Here the task is to find, among 12 crystals of space group R-3m, a crystal with an isotopically pure lattice thermal conductivity at 300 K of 46.42 W/(m K), within 2.00 W/(m K). The isotopically pure lattice thermal conductivity at 300 K is calculated in UPET with PET-OMat-S, candidate by candidate. The search can draw on the mean atomic mass of each candidate, already known and given in the table below.

<table>
<tr><th>candidate</th><th>mean atomic mass (u)</th></tr>
<tr><td>Ca2PI</td><td>60</td></tr>
<tr><td>GaCuO2</td><td>41</td></tr>
<tr><td>Mg3Cd2O5</td><td>38</td></tr>
<tr><td>SrCN2</td><td>32</td></tr>
<tr><td>NaInSe2</td><td>74</td></tr>
<tr><td>MgSnN2</td><td>43</td></tr>
<tr><td>AlCuO2</td><td>31</td></tr>
<tr><td>Y2ScInN4</td><td>49</td></tr>
<tr><td>NaRhO2</td><td>39</td></tr>
<tr><td>KLaS2</td><td>61</td></tr>
<tr><td>CuScO2</td><td>35</td></tr>
<tr><td>B6As</td><td>20</td></tr>
</table>

The choice of candidates rests on earlier results for crystals of space group R-3m: in these, a higher mean atomic mass usually comes with a lower isotopically pure lattice thermal conductivity at 300 K.

The search starts with Ca2PI, which gives 2.34 W/(m K). The value falls short of the target, so the search moves to a lower mean atomic mass, taking NaRhO2 (39 u). Its result is 30.79 W/(m K). The last two results, joined by a straight line, point to a mean atomic mass of about 27 u. The next candidate is AlCuO2, whose mean atomic mass of 31 u comes closest, and it gives 47.77 W/(m K). It is thus the crystal that was looked for.